**Selecting from crystals of space group R3m by minimum direct gap**

This section searches 10 crystals of space group R3m for a minimum direct gap of 0.237 eV, with a tolerance of 0.050 eV. We compute the minimum direct gap of one candidate after another with r2SCAN+rVV10 in VASP. The crystal structures used here come from an earlier relaxation with PBE+D3(BJ).

We know the mean atomic mass of all candidates in advance, as the table below shows.

```
candidate  mean atomic mass (u)
InBi2SbS6                  84.7
Sb2Te2Se                  115.5
MoSe2                      84.6
InTlS3                     83.1
Y2TeSeO                    80.1
AuAsPBr                    95.7
InSbTeSe2                 104.4
InTe                      121.2
WMoS4                      68.0
SbAsTeSe2                  96.4
```

The choice of the next candidate follows a trend seen in earlier results for crystals of space group R3m: a higher mean atomic mass mostly comes with a smaller minimum direct gap.

A first calculation, for Y2TeSeO, returns 1.387 eV. The value lies above the target. We therefore choose Sb2Te2Se, with a higher mean atomic mass of 115.5 u, and obtain 0.245 eV. This is the crystal the search looks for, and the search ends after two runs.